For MoSi7C8 (R3m), we search for the strain along [0001] under uniaxial stress that brings the volume per atom to 10.792 Å³, accepting any result within 0.005 Å³. All runs use MACE-MPA-0 in MACE. Runs are available at -0.5, 0, +0.5 and +1 % and at no other settings.

The search opens with a run at −0.5 %, which gives 10.755 Å³.

The value obtained so far is too low. Since stretching a crystal usually gives it more volume, the next run uses +0.5 %, which gives 10.826 Å³.

At 0 %, the available setting closest to the linear estimate of +0.02 % from the last two runs, the result is 10.791 Å³.

The result is close enough to the target of 10.792 Å³, and no further runs are needed.